Mg2ZnO3 (C2/m): choosing the biaxial strain in the (001) plane to reach a target density

The question here is at which biaxial strain in the (001) plane the density of Mg2ZnO3 (C2/m) reaches 4.90 g/cm³, within 0.01 g/cm³. We answer it with PBEsol calculations in VASP 6.6.1. We can run the calculation at -3, -2, -1 and 0 %, and at no other setting.

A first run at -3 % yields 4.92 g/cm³.

The result so far is too high, and stretching a crystal usually lowers its density. On that basis the search continues with -2 %, which returns 4.86 g/cm³. No setting reaches the target of 4.90 g/cm³ within the tolerance. The neighbouring settings -3 % and -2 % give results on either side of it, but neither is close enough. The closest is -3 %, with 4.92 g/cm³. A straight line between the two results reaches the target at about -2.7 %.